At which pressure does MoTeO6 (P4/mmm) reach a density of 4.684 g/cm³, to within 0.008 g/cm³? This is settled by PET-OMAD-S calculations run in UPET. We can run at 0, 1.5, 3 and 6 GPa, with nothing in between.

Run 1, at 0 GPa, comes out at 4.642 g/cm³. Current result is too low, and pressure raises the density. That points to 1.5 GPa, which comes out at 4.685 g/cm³. That is within tolerance, so the search stops here. For the record, interpolating between the runs puts exactly 4.684 g/cm³ near 1.47 GPa.